Aim of this series: pick out, from 8 aluminium vacancies, a crystal with a defect formation energy of 1.897 eV within 0.400 eV, calculating one candidate at a time with PET-OMat-S in UPET 0.3.1.

The outward shift of the neighbours of each candidate was already known from earlier calculations:

```
candidate  crystal structure                                                defect  mean outward shift of neighbours (Å)
LaAl4Co                 Pmma           Al vacancy (next to 2 Co), cell of 23 atoms                                 0.037
Zr2Al                 I4/mcm                          Al vacancy, cell of 23 atoms                                -0.011
Al2GaN3                 P3m1            Al vacancy (site 1 of 4), cell of 47 atoms                                 0.214
Al5Ni2              P6_3/mmc  Al vacancy (next to 8 Al and 3 Ni), cell of 27 atoms                                -0.024
KAlSiO4                 P6_3                          Al vacancy, cell of 41 atoms                                 0.287
ScAl2P3                P-6m2                          Al vacancy, cell of 23 atoms                                -0.032
AlGaGeO5                  Pc            Al vacancy (5-fold site), cell of 31 atoms                                 0.129
Al2CoRu              Heusler                          Al vacancy, cell of 31 atoms                                -0.041
```

Previous results for aluminium vacancies had shown that the defect formation energy was mostly higher where the outward shift of the neighbours was larger. This was used to pick candidates. Started with the Al vacancy in Al2GaN3, which gave 8.429 eV. Too high, so a crystal with a smaller outward shift of the neighbours was taken next: the Al vacancy in LaAl4Co (outward shift of the neighbours 0.037 Å). It gave 2.030 eV. That matched the target of 1.897 eV within the tolerance, and the search among crystals stopped here.